This report tracks a search for the pressure that brings the volume per atom of MnCrO4 (Cmmm) to 8.691 Å³ within 0.020 Å³, using PBEsol in VASP. Only the settings 0, 5, 10 and 15 GPa are available for runs.

The first result, at 0 GPa, is 9.163 Å³. It is known that pressure lowers the volume per atom. With the value too high, the next setting is 10 GPa, and it gives 8.832 Å³. The last two runs, joined by a straight line, point to about 14.3 GPa. The nearest setting available is 15 GPa, which gives 8.690 Å³. The target, 8.691 Å³, is met within tolerance. Search complete.

Runs to date, in order of execution:

```
pressure (GPa)	volume per atom (Å³)
0	9.163
10	8.832
15	8.690
```